We determine the pressure for which the density of WSnO5 (Pmm2) equals 6.73 g/cm³ within 0.02 g/cm³, and we do so by running PBEsol calculations in SIESTA. The calculations are possible at 0, 4, 8 and 12 GPa and at no other setting.

The first run, at 4 GPa, gives 6.56 g/cm³. So far the result is too low. We know that pressure raises the density. This points to 8 GPa, which yields 6.72 g/cm³. This lies within the tolerance of the target, so the search ends after two runs.